A target transverse speed of sound among crystals of two elements

Which of 14 crystals of two elements has a transverse speed of sound of 2.4 km/s, within 0.1 km/s? We calculate the transverse speed of sound for one candidate at a time with PET-MAD-S 1.6 in UPET.

Earlier calculations give the mean nearest-neighbour distance for every candidate. These values are collected in the following table.

```
candidate    structure  mean nearest-neighbour distance (Å)
TeO3              R-3c                                 1.93
GeSn         rock salt                                 2.88
ZnS        zinc blende                                 2.33
WMo               Cmmm                                 2.74
NbP          NiAs type                                 2.54
LaO          rock salt                                 2.57
NbMo              Cmmm                                 2.79
AlN        zinc blende                                 1.89
MgTe            P6_422                                 2.84
MgCd3       Cu3Au type                                 3.10
Si7Sn5              Cm                                 2.47
MgAl            P4/mmm                                 2.96
TaV2       cubic Laves                                 2.65
Hf6C5             C2/m                                 2.23
```

The search is guided by earlier results for crystals of two elements: where the mean nearest-neighbour distance is larger, the transverse speed of sound is mostly lower.

We start with LaO and obtain a transverse speed of sound of 2.9 km/s. The value is too high. TaV2, with a larger mean nearest-neighbour distance of 2.65 Å, comes next and gives 2.7 km/s. A straight line through the last two results puts the target at a mean nearest-neighbour distance of about 2.77 Å. Of those left, NbMo comes nearest (2.79 Å), and it gives 2.5 km/s. The search ends with this crystal, which meets the target after three runs.